I searched 14 crystals of the ReO3 type for a density of 6.914 g/cm³, allowing 0.200 g/cm³ either way, calculating one candidate at a time with PBE in VASP 6.6.1. For all candidates the mean atomic mass was known beforehand, as listed here.

| candidate | mean atomic mass (u) |
|---|---|
| Er3H | 125.70 |
| MoSe3 | 83.22 |
| Mo3H | 72.21 |
| Sc3Ir | 81.77 |
| Cu3N | 51.16 |
| SnCl3 | 56.27 |
| Al3Cl | 29.10 |
| TaI3 | 140.41 |
| OsBr3 | 107.49 |
| AsH3 | 19.49 |
| TiC3 | 20.98 |
| Bi3O | 160.73 |
| ZnBi3 | 173.08 |
| Te3O | 99.70 |

For crystals of the ReO3 type, the earlier data suggest a pattern: the mean atomic mass and the density mostly rise together. So when I needed a higher density, I looked at candidates with a higher mean atomic mass.

I started with TiC3, whose density came out as 2.101 g/cm³.

To bring the value up, I turned to a crystal with a higher mean atomic mass. That was Er3H, at 125.70 u, which gave 6.907 g/cm³.

This crystal is the one I was looking for, so the search ends here.